# Which strain along [0001] under uniaxial stress brings Mg2SiSnO6 (R3) to the target volume per atom?

Here we search for the strain along [0001] under uniaxial stress at which the volume per atom of Mg2SiSnO6 (R3) equals 9.90 Å³ to within 0.02 Å³, using PBEsol in VASP. The workflow supports runs at -3, -1.5, 0, +1.5 and +3 % and at no other settings.

The first run, at 0 %, gives 10.00 Å³. With the value too high at this point, the physics helps: stretching a crystal usually gives it more volume. Following that, the next setting is -3 %, which gave 9.80 Å³. Drawing a straight line through the last two results puts the target at about -1.5 %. We run at -1.5 %, the closest setting available, and get 9.90 Å³. This meets the target of 9.90 Å³ within the tolerance, so no further runs are needed.